Among 15 crystals of space group F-43m, one with a bulk modulus of 105.88 GPa, within 8.00 GPa, is to be found. Candidates are calculated one at a time with PBEsol in GPAW. Earlier calculations give the following values of volume per atom for the candidates.

```
candidate	volume per atom (Å³)
CsKNiF6	17.354
Li2GaAu	14.703
Li2CdAg	16.871
Na2AuSn	20.958
LiInAgPd	16.151
ZrInFeCo	14.690
TaAlCuPt	14.853
CsRbSnCl6	29.503
Li2InAg	17.034
KBaNbPbO6	14.111
CsRbSnBr6	34.202
Li2ZnGe	14.151
CsRbSnI6	42.371
SnSiO4	22.483
TaRuWMo	15.436
```

Earlier results for crystals of space group F-43m show that those with a larger volume per atom mostly have a lower bulk modulus. This was used to guide the choice.

ZrInFeCo is calculated first. Its bulk modulus comes out as 176.23 GPa. To bring the result down, SnSiO4 is calculated next, with a larger volume per atom of 22.483 Å³. It gives 110.07 GPa. The target of 105.88 GPa is met by this crystal. The search is complete after two runs.